### Tuning the bulk modulus of Mg2Si (antifluorite) by pressure

The aim was to find the pressure at which the bulk modulus of Mg2Si (antifluorite) came to 70.7 GPa, within 0.9 GPa. The runs used PET-OMAD-S in UPET. Only a fixed set of settings was available for the simulations: 0, 2, 4 and 6 GPa.

The initial run was made at 0 GPa and gave 51.6 GPa. The first run had used the setting at one end of the range, and its value came out too low. That left only settings on one side, so the next run used 4 GPa, which gave 71.2 GPa. With that, the target of 70.7 GPa was met, and the search stopped. Interpolated from the runs, the setting for exactly 70.7 GPa came out at about 3.90 GPa.